The question was which of 13 crystals of space group P-3m1 has a formation energy of -0.388 eV/atom, within 0.080 eV/atom. We calculated the formation energy for one candidate at a time with PBE+D3(BJ) in GPAW.

We used the known mean atomic mass of the candidates, listed here.

```
candidate  mean atomic mass (u)
ZrVO4                      34.4
Hf2TiS6                    66.4
Pt3Se2S4                   96.8
HfVSe4                     90.9
Al2CdSiO6                  29.0
BaMg2Bi2                  120.8
ReSeS                      99.1
MgB2I8                     96.5
NbSnTe4                   120.3
NbSn2S6                    58.1
Zn2Al2S5                   38.3
In4SeS3                    79.3
Sn5Se2S8                   67.2
```

Among crystals of space group P-3m1, a higher mean atomic mass had mostly gone with a higher formation energy in earlier results, and we chose candidates accordingly.

1. The first candidate was Sn5Se2S8, and its formation energy came out as -0.512 eV/atom.
2. The result fell short of the target, so we went to In4SeS3, whose mean atomic mass of 79.3 u is higher. It gave -0.573 eV/atom.
3. For In4SeS3, the value moved away from the target, which showed that the mean atomic mass was not the only factor. We carried on with the search. Since the result was too low, we chose HfVSe4, with a higher mean atomic mass (90.9 u). Its result was -0.955 eV/atom.
4. HfVSe4 did not follow the rule of thumb: its result lay further from the target. The mean atomic mass was not all that mattered, so we kept going. Since the result was too low, we chose NbSnTe4, with a higher mean atomic mass (120.3 u). Its result was -0.213 eV/atom.
5. This was too high, so a crystal with a lower mean atomic mass came next: Pt3Se2S4, whose mean atomic mass is 96.8 u. It gave -0.418 eV/atom.

This was the crystal we were looking for, so the search ended after five runs.